### Search over biaxial strain in the (010) plane for a target minimum direct gap in Sc3InO6 (Cm)

The question here is at which biaxial strain in the (010) plane the minimum direct gap of Sc3InO6 (Cm) reaches 3.471 eV, within 0.020 eV. We answer it with calculations using PBE in Quantum ESPRESSO 7.5. Results can be looked up for the settings 0, +1.2, +2.4 and +3.6 %, but not for any intermediate setting.

The search begins with a run at 0 %. The result is 3.590 eV.

With the first run at the edge of the range and its value too high, there is just one direction left. We continue with +2.4 % and obtain 3.374 eV.

Drawing a straight line through the last two results, we expect the target at about +1.3 %. The run at +1.2 %, the nearest setting we can use, gives 3.485 eV.

This meets the target within the tolerance. In total the search took three runs.